We want to find, among 13 films with (10-11) faces that contain oxygen, one with an ionisation energy of 6.247 eV, give or take 0.100 eV. Candidates are calculated one after another with PBE in VASP. From previous calculations, the band gap of each candidate is as follows.

| candidate | crystal structure | film | band gap (eV) |
|---|---|---|---|
| Li6TeO6(10-11) | R-3 | 10.0 Å | 2.74 |
| ZnSnO3(10-11) | R-3 | 8.8 Å | 1.20 |
| TiNiO3(10-11) | R-3 | 8.4 Å | 0.39 |
| LiNbO3(10-11) | R-3 | 17.3 Å | 3.70 |
| NaNbO3(10-11) | R-3 | 4.5 Å | 3.88 |
| Ga2O3(10-11) | R-3c | 4.2 Å | 2.20 |
| AlGaO3(10-11) | R-3 | 8.1 Å | 2.59 |
| Li2Nb2SO5(10-11) | – | 9 Å, S at the surface | 2.47 |
| Rb2O(10-11) | R-3m | 18.2 Å | 0.27 |
| Li2Nb2SeO5(10-11) | – | 9 Å, Se at the surface | 2.10 |
| Al2O3(10-11) | R-3c | 6.0 Å | 4.83 |
| In2O3(10-11) | R-3c | 4.6 Å | 1.04 |
| NaSbO3(10-11) | R-3 | 9.0 Å | 1.85 |

The choice is guided by earlier results for films with (10-11) faces that contain oxygen, in which candidates with a larger band gap mostly have a higher ionisation energy.

The first candidate is Al2O3(10-11), and its ionisation energy comes out as 8.078 eV. Too high, then, so we look for a smaller band gap and pick LiNbO3(10-11) (3.70 eV). The result is 7.408 eV. The last two results, taken on a straight line, reach the target at a band gap of approximately 1.74 eV. The candidate closest to this value is NaSbO3(10-11) (1.85 eV), for which the result is 6.254 eV. The result meets the target of 6.247 eV, so this is the crystal we wanted.